From a set of 11 crystals of three elements, a crystal with a transverse speed of sound of 3.34 km/s is sought, with a tolerance of 0.08 km/s. The transverse speed of sound is computed for one candidate at a time using SevenNet-l3i5 in SevenNet.

The table below gives the known mean atomic mass of every candidate.

```
candidate         mean atomic mass (u)
HfRu2W (Pmmm)                      141
Mn3Ni3Sn2 (Amm2)                    72
TiNbC (P3m1)                        51
GaTlSb2 (P-4m2)                    129
Sc4S3O3 (R32)                       32
Zn5CoO6 (P3m1)                      40
Sr2PdSe3 (Immm)                     86
Ni3PdSi4 (Pm)                       49
CaZn3O4 (P3m1)                      38
TaVC2 (P-6m2)                       64
Nb6InPt (Pm-3)                     108
```

Earlier results for crystals of three elements show that those with a higher mean atomic mass mostly have a lower transverse speed of sound. This relation is used to guide the choice of candidates.

1. The first candidate is Mn3Ni3Sn2, whose transverse speed of sound comes out as 2.20 km/s.
2. As the result is too low, a candidate with a lower mean atomic mass is taken next. For Sc4S3O3 (32 u), the calculation gives 3.32 km/s.

The value agrees with the target of 3.34 km/s within the tolerance, so this crystal is the one being looked for.